## Finding the biaxial strain in the (0001) plane that gives BiSbTeSe2 (R3m) a chosen volume per atom

The question is at which biaxial strain in the (0001) plane the volume per atom of BiSbTeSe2 (R3m) reaches 29.391 Å³, within 0.050 Å³. Calculations with PBE+D3(BJ) in GPAW 26.7.0 answer it. Runs are available only at -1.2, 0, +1.2 and +2.4 %.

Starting at 0 %, the value is 28.771 Å³.

The result so far is too low. Since stretching a crystal usually gives it more volume, the next setting is +2.4 %. It gives 29.357 Å³. The result is close enough to the target. The search took two runs.